The question is which biaxial strain in the (10-10) plane gives AlGa5N6 (P3m1) an electronic permittivity of 5.545, with a tolerance of 0.009. PBE calculations in the unnamed code settle it. The choice is limited to -3.6, -2.4, -1.2 and 0 %, since calculations are possible at these settings and at no others.

A first run at 0 % yields 5.721. The search began at the limit of the available settings, and the result there was too high. With only one direction left open, the next run took -2.4 % and returned 5.572. The last step went the right way but not far enough, so -3.6 % comes next. It gives 5.526. The search ends without a match. The target of 5.545 lies between the results for -3.6 % and -2.4 %, which are adjacent settings, yet both miss the tolerance. Of the two, -3.6 % comes closest with 5.526. Linear interpolation puts the target near -3.1 %.